**Selecting from crystals that contain caesium by Debye temperature**

This search covers 11 crystals that contain caesium. We seek a Debye temperature of 196 K within 8 K. Each candidate is calculated in turn with SevenNet-l3i5 in SevenNet. Earlier calculations give the mean nearest-neighbour distance of each candidate:

```json
[
  {"candidate": "CsHf2AlS5O", "structure": "Amm2", "mean nearest-neighbour distance (Å)": 2.3189},
  {"candidate": "CsPbBrCl2", "structure": "P4/mmm", "mean nearest-neighbour distance (Å)": 3.1348},
  {"candidate": "CsSrFe4As4", "structure": "C2/m", "mean nearest-neighbour distance (Å)": 2.5260},
  {"candidate": "Cs4NbAlBr12", "structure": "R-3m", "mean nearest-neighbour distance (Å)": 2.8022},
  {"candidate": "CsGaS2", "structure": "C2/c", "mean nearest-neighbour distance (Å)": 2.6619},
  {"candidate": "Cs2CdF4", "structure": "I4/mmm", "mean nearest-neighbour distance (Å)": 2.4776},
  {"candidate": "Cs4NbGaBr12", "structure": "R-3m", "mean nearest-neighbour distance (Å)": 2.8188},
  {"candidate": "Cs2TaNbO6", "structure": "Pmm2", "mean nearest-neighbour distance (Å)": 2.1407},
  {"candidate": "Cs4AgF5", "structure": "C2/m", "mean nearest-neighbour distance (Å)": 2.5981},
  {"candidate": "CsKSiF6", "structure": "F-43m", "mean nearest-neighbour distance (Å)": 2.0345},
  {"candidate": "CsNbO3", "structure": "P4mm", "mean nearest-neighbour distance (Å)": 2.1501}
]
```

Earlier results for crystals that contain caesium show that a larger mean nearest-neighbour distance mostly goes with a lower Debye temperature. This guides the choice.

A first calculation, for CsGaS2, gives 131 K. Since this is too low, a crystal with a smaller mean nearest-neighbour distance is taken next: Cs2CdF4, with a mean nearest-neighbour distance of 2.4776 Å, which gives 199 K. The result is close enough to 196 K, so this is the crystal looked for.